The question is this. At which biaxial strain in the (001) plane does the maximum zone-centre phonon frequency without LO shift of ZrTaCo4Si4 (Cmmm) reach 576.4 cm⁻¹, within 3.0 cm⁻¹? We answer it with calculations using PET-MAD-S 1.6 in UPET 0.3.1. Only a fixed set of settings can be run: -1.6, -0.8, 0, +0.8 and +1.6 %.

A first calculation at 0 % gives 550.7 cm⁻¹. We are below the target so far. To learn which way to go, we calculate at +0.8 % as well, which gives 537.2 cm⁻¹. A linear estimate from the last two runs puts the target at about −1.52 %. The closest setting we can use is −1.6 %, and it gives 576.3 cm⁻¹. That is close enough to 576.4 cm⁻¹, and we can stop here.